Which strain along [111] under uniaxial stress gives HgTe (zinc blende) a volume per atom of 37.220 Å³, within 0.020 Å³? Runs with rev-vdW-DF2 in CP2K are used to find it. Runs are available only at -1, 0, +1 and +2 %.

At 0 %, the first run gives 37.072 Å³. The last result was too low. The next setting was chosen on the side indicated by a known effect. That effect is that stretching a crystal usually gives it more volume. With +1 %, the value is 37.220 Å³. The target of 37.220 Å³ is reached within the tolerance. The search ends here after two runs.